This memo sets out a search for the pressure giving NbWSi3Ge (Cm) a density of 8.729 g/cm³ within 0.020 g/cm³, using PBEsol calculations in GPAW 26.7.0. The settings that can be calculated are 0, 2, 4 and 8 GPa. Values in between cannot be run.

Starting at 4 GPa, the value obtained is 8.563 g/cm³.
With the current result too low, the search moves to 8 GPa, because pressure raises the density. The new value is 8.717 g/cm³.
That is close enough to the target, and the search stops at this point.